In this example we want to find the pressure at which the density of LiBr (wurtzite) comes to 3.25 g/cm³, within 0.03 g/cm³. We answer this with calculations using r2SCAN in GPAW. Only 0, 1.5, 3 and 4.5 GPa are available as settings for the runs, and any answer must be chosen from among them.

Our first calculation, at 0 GPa, yields 2.85 g/cm³. Since the result so far is too low and since pressure raises the density, the sensible next step is 1.5 GPa. Running it gives 3.03 g/cm³.

The last two runs define a straight line that crosses the target at around 3.3 GPa. At 3 GPa, the closest setting to that, the result is 3.19 g/cm³. The value moved toward the target without reaching it, so we take a further step to 4.5 GPa. The result is 3.33 g/cm³. No setting hits the target 3.25 g/cm³ within the tolerance. It lies between the results for 3 GPa and 4.5 GPa, two neighbouring settings, and 3 GPa is the nearer of them, with 3.19 g/cm³. A straight line between those two results would meet the target at about 3.6 GPa.